Setting the volume per atom of GaIn3N4 (Pm) with the share of N replaced by As: a worked example

Here is our question. At which share of N replaced by As does the volume per atom of GaIn3N4 (Pm) reach 19.9 Å³, within 0.6 Å³? We answer it with PBEsol calculations in VASP 6.6.1. Keep in mind that only a few settings are available. They are 0, 25, 50, 87.5 and 100 %.

First we try 87.5 %. We obtain 24.9 Å³. We are too high. A single run cannot show the right direction. The second run, at 25 %, gives 16.9 Å³. From the last two runs, a linear estimate gives about 48 %. The nearest available setting is 50 %. It yields 19.8 Å³. That is what we wanted. The target of 19.9 Å³ is reached within the tolerance, and the search ends after three runs.